# Finding the shear strain between [001] and [100] that gives PtRu (P4/mmm) the wanted minimum optical phonon frequency

I looked for the shear strain between [001] and [100] that brings the minimum optical phonon frequency of PtRu (P4/mmm) to 159.7 cm⁻¹, within 0.5 cm⁻¹, using PBEsol in Quantum ESPRESSO 7.5. We can only run at 0, +1.12, +2.25 and +3.38 %, which means the closest match among those is the best we can report.

I started at 0 % and got 164.4 cm⁻¹. Since the first run used an extreme setting and its value was too high, the search can only move one way from there. The next run, with +1.12 %, gave 163.0 cm⁻¹. Going by a straight line through the previous two points, the target should be near +3.8 %. At +3.38 %, the nearest setting on offer, the result is 154.0 cm⁻¹. From the last two runs, a linear estimate gives about +1.9 %. The next run is at +2.25 %, the closest setting available, and it gives 159.4 cm⁻¹. Good enough, as it's inside the tolerance, and the search ends there.

Here is the complete set of runs in the order they were made:

\begin{tabular}{lr}
\hline
strain (\%) & min. optical phonon at Γ (cm⁻¹) \\
\hline
0 & 164.4 \\
1.12 & 163.0 \\
3.38 & 154.0 \\
2.25 & 159.4 \\
\hline
\end{tabular}